### The maximum gap near the Fermi level of point defects in crystals that contain calcium: a targeted search

The target is a maximum gap near the Fermi level of 3.21 eV, within 0.10 eV, among 11 point defects in crystals that contain calcium. The maximum gap near the Fermi level is obtained for one candidate at a time from PBEsol calculations in VASP.

The distance to the site's neighbours of each candidate is known from earlier calculations and is listed below.

```
candidate     crystal structure                                                              defect  mean distance to neighbours (Å)
Rb2Ca2SbAs                 P4mm                   12.5% Ba, +1.5% biaxial strain in the (001) plane                             4.03
CaMg5Te6                     Cm                                                              10% Ga                             2.82
CaMgO2                     R-3m                                          In-doped, cell of 28 atoms                             2.38
CaMgSi2O6                  C2/c                                          Zn-doped, cell of 40 atoms                             2.10
CaPbF4                     R-3m  Sb-doped, −1% biaxial strain in the (0001) plane, cell of 24 atoms                             2.50
Ca2TeSe                  P4/mmm                                          As-doped, cell of 32 atoms                             3.02
CaMg2Sb2                  P-3m1                                                            8.33% Ge                             2.87
CsCaF3         cubic perovskite                                          Sr-doped, cell of 35 atoms                             2.36
Sr2CaTeO6                P2_1/c                                                             4.17% N                             1.98
CaCl2                      Pnnm                                          Se-doped, cell of 24 atoms                             2.87
Ca6As2Br3Cl3              P-4m2                                          Te-doped, cell of 28 atoms                             3.01
```

The choice is guided by earlier results for point defects in crystals that contain calcium, in which those with a larger distance to the site's neighbours mostly have a smaller maximum gap near the Fermi level.

1. For Zn-doped CaMgSi2O6, the first candidate, the calculated maximum gap near the Fermi level is 4.69 eV.
2. As the value exceeds the target, the next candidate is chosen with a larger distance to the site's neighbours. This is Sb-doped CaPbF4 (2.50 Å), which yields 3.24 eV.

This crystal is therefore the one sought, and the search ends.